Using r2SCAN in the unnamed code, we look for the biaxial strain in the (100) plane at which HfTiO4 (Pmc2_1) has a density of 4.312 g/cm³, give or take 0.010 g/cm³. The settings we can compute are limited to -1.5, -0.75, 0, +0.75 and +1.5 %.

Our first run is at 0 % and gives 4.364 g/cm³. The value so far is too high. Since stretching a crystal usually lowers its density, the next setting to try is +1.5 %, which gave 4.268 g/cm³. The linear estimate from the last two runs is about +0.81 %. The nearest setting we can use is +0.75 %, and it gives 4.313 g/cm³. That is within the tolerance, so the search stops here.

For reference, here are all the runs described above, in the order we made them.

| strain (%) | density (g/cm³) |
|---|---|
| 0 | 4.364 |
| 1.5 | 4.268 |
| 0.75 | 4.313 |